The biaxial strain in the (0001) plane at which the density of Cr2WMoN4 (P3m1) equals 10.161 g/cm³, to within 0.020 g/cm³, is found by calculations in SIESTA 5.4.2 with LDA. The calculations are restricted to the settings 0, +0.8, +1.6 and +2.4 %.

A first calculation at 0 % returns 10.397 g/cm³.

The last result is too high, and stretching a crystal usually lowers its density. Accordingly, +1.6 % is tried next. It yields 10.158 g/cm³. The deviation from the target 10.161 g/cm³ is within the tolerance. The search ends here.